Locating the pressure that yields a desired minimum optical phonon frequency for CO2 (Pa-3)

This section locates the pressure at which the calculated minimum optical phonon frequency of CO2 (Pa-3) equals 67.6 cm⁻¹, within 3.0 cm⁻¹. All runs use HSE06+D3 in VASP. The accessible settings are restricted to 0, 1, 2 and 4 GPa.

The first run, at 1 GPa, gives 75.2 cm⁻¹.

This is too high, and one run does not show which direction lowers it. A second run at 2 GPa gives 88.4 cm⁻¹.

A linear estimate from the last two points places the target near 0.4 GPa. We run the closest setting, 0 GPa, and obtain 58.6 cm⁻¹.

The search ends without a matching setting. Adjacent settings 0 GPa and 1 GPa bracket the target of 67.6 cm⁻¹, yet both miss the tolerance. The nearer result belongs to 1 GPa (75.2 cm⁻¹), and interpolation gives an estimate of about 0.5 GPa.